Which of 14 crystals that contain oxygen has a band gap of 5.60 eV, within 0.20 eV? We answer this by calculating candidates one by one with WC in Quantum ESPRESSO 7.5. The crystal structures had been relaxed beforehand with HSE06. The following table gives the known mean atomic mass for every candidate.

```
candidate,structure,mean atomic mass (u)
Al2O3,R-3c,20.39
SiO2,C222_1,20.03
In2O3,R-3c,55.53
Ba2TaAsO6,Fm-3m,62.65
SrSc2ZrO6,P4/mmm,36.48
HfTiZn2O6,R3,45.31
SiGeO4,I-4,27.45
Ba2TaBiO6,R-3,76.06
LaInAu2O4,C2/m,88.96
La2ScInO6,P2_1/c,53.36
BaO2,I4/mmm,56.44
Fe2O3,R-3c,31.94
SrSnO3,Imma,50.87
MgSiO3,Cmcm,20.08
```

Since earlier results for crystals that contain oxygen show that a higher mean atomic mass mostly goes with a smaller band gap, this trend serves as a guide in the search. The first candidate is SrSnO3, and its band gap comes out as 1.82 eV. The value lies below the target, so the next candidate should have a lower mean atomic mass. We choose SiO2 (20.03 u) and obtain 5.74 eV. This is the crystal that was sought, so the search ends here.